To identify which of 14 crystals that contain nitrogen had a band gap of 4.38 eV within 0.10 eV, the candidates were calculated individually with PBE in CP2K. The calculations used structures that had previously been relaxed with PBEsol.

The mean atomic mass of each candidate was already known and is listed in the following table.

| candidate | structure | mean atomic mass (u) |
|---|---|---|
| Nb7CrN8 | P-3m1 | 50.90 |
| Li4ScNbN4 | P2/m | 22.16 |
| HfTaCN | Pmm2 | 96.36 |
| CaAlTlN2 | Cm | 59.89 |
| HfNbCN | R3m | 74.35 |
| ScBN2 | P3m1 | 20.95 |
| Ge5SnN8 | R-3m | 42.42 |
| Ti2Nb2C3N | I4/mmm | 41.45 |
| Al3In2N5 | R-3m | 38.06 |
| Zr2TaNb2N5 | R3m | 61.92 |
| SiSnN2O | Cc | 38.16 |
| Si2CN4 | Aea2 | 17.74 |
| TiAl2N3 | Pmmn | 23.98 |
| Al2GaIn3N6 | P3m1 | 46.02 |

Earlier work on crystals that contain nitrogen had shown a general tendency for a higher mean atomic mass to accompany a smaller band gap, and the search followed this tendency.

Starting with Zr2TaNb2N5, the calculation gave 0.00 eV. To raise the result, a candidate with a lower mean atomic mass was selected, namely Si2CN4 (17.74 u). It gave 4.33 eV. The search concluded with Si2CN4, whose value of 4.33 eV met the target.